# The minimum direct gap of TaAlO4 (Cmc2_1) as a function of biaxial strain in the (001) plane

For TaAlO4 (Cmc2_1), we seek the biaxial strain in the (001) plane at which the minimum direct gap equals 3.550 eV within 0.030 eV, using r2SCAN calculations in the unnamed plane-wave code. For reference, the available settings are -1.5, -0.75, 0, +0.75 and +1.5 %, and no others.

A first run is made at 0 %. The result is 3.847 eV. Since the result is too high and the direction is not yet known, the next run is at -0.75 %. It yields 4.000 eV. The last two points define a straight line that meets the target at about +1.46 %. At +1.5 %, the closest available setting, the value is 3.544 eV. The value is now close enough to 3.550 eV, and the search ends after three runs.